**Targeting a specified electron affinity in Mg2PBr (R3m) through control of thickness of a film with (11-20) faces**

Calculations with SCAN, performed in VASP, are used to determine the thickness of a film with (11-20) faces at which the electron affinity of Mg2PBr (R3m) equals 4.028 eV to within 0.040 eV. The geometries were taken from an earlier relaxation with PBE. Within this study, a crystal can be evaluated at 4.2, 8.5, 12.7 and 16.9 Å only.

The initial setting is 4.2 Å. This gives 3.326 eV. The initial calculation was made at an extreme setting and produced a value below the target. This leaves only settings on one side, and the search proceeds to 8.5 Å, for which the result is 3.864 eV. The previous step went the right way without going far enough. A run at 12.7 Å, beyond it, yields 3.949 eV. The direction of the last step was correct, but its size was insufficient. At 16.9 Å, further along, the result is 4.042 eV. The result lies within the tolerance, so the search is concluded.

All runs of this study are tabulated below in the order of their execution.

| thickness (Å) | electron affinity (eV) |
|---|---|
| 4.2 | 3.326 |
| 8.5 | 3.864 |
| 12.7 | 3.949 |
| 16.9 | 4.042 |